The task is to identify, from 14 crystals that contain lead, a crystal whose band gap equals 3.20 eV within 0.20 eV. I proceed candidate by candidate, calculating the band gap with HSE03 in the unnamed code. I did not relax the structures with the method used for the properties but beforehand, with r2SCAN.

For each candidate the mean atomic mass is already known. It is listed in the following table.

| candidate | structure | mean atomic mass (u) |
|---|---|---|
| Sn2Pb2Te3Se | Pmmm | 139 |
| Hf2Pb3O7 | I4/mmm | 91 |
| Mo2Pb3O7 | I4/mmm | 77 |
| Cd2Pb2Te3Se | Pmmm | 138 |
| Zn2Pb3Te4Se | C2/m | 134 |
| BaSn2PbO6 | P4/mmm | 68 |
| SrTi2PbO6 | P4/mmm | 49 |
| LaZrAlPbO6 | F-43m | 56 |
| BaHf2PbO6 | P4/mmm | 80 |
| BaTi2PbO6 | P4/mmm | 54 |
| HfPbO3 | cubic perovskite | 87 |
| LaHfAlPbO6 | F-43m | 65 |
| LaAlSnPbO6 | F-43m | 59 |
| Zr2Pb3O7 | I4/mmm | 76 |

To choose among the candidates, I rely on a trend seen in earlier results for crystals that contain lead: where the mean atomic mass is higher, the band gap is mostly smaller.

I began with BaTi2PbO6, for which the band gap comes out as 2.90 eV. The result is below the target. Moving to a lower mean atomic mass, I took SrTi2PbO6, at 49 u, which gives 3.01 eV. The search is over: this is the crystal that meets the target of 3.20 eV.